I looked for one of 10 crystals of space group R3m that contain sulfur with a Young's modulus of 65.97 GPa within 1.00 GPa, calculating the candidates one by one with MACE-MPA-0 in MACE 0.3.16. For each candidate, the volume per atom is known from earlier work, and I've listed it below.

```
candidate   volume per atom (Å³)
Cu5Se2S3                    19.2
Zn2Hg2SeS3                  24.4
BaTiS3                      22.9
Mn2Hg2SeS3                  25.6
CdSnTeS                     27.1
CdHgTeS                     31.9
Pb4TeSeS2                   29.9
GeSnTeS                     27.4
NbVCS                       12.8
LaTlSeS                     31.5
```

For crystals of space group R3m that contain sulfur, previous results suggest that where the volume per atom is larger, the Young's modulus is mostly lower. I let that guide the search.

The first candidate was CdSnTeS, with a Young's modulus of 20.66 GPa. With the result too low, I turned to Cu5Se2S3, which has a smaller volume per atom (19.2 Å³), and obtained 52.35 GPa. Being below the target, this pointed towards a smaller volume per atom, so I took NbVCS next, with a volume per atom of 12.8 Å³, and got 171.79 GPa. I've come to the end of the search without finding a match. Going by the results so far and the rule we've been searching by, the crystal we want should have a volume per atom between 12.8 Å³ and 19.2 Å³, but none of the candidates I haven't yet tried falls in that range. Over three runs in all, the nearest I got was Cu5Se2S3, at 52.35 GPa.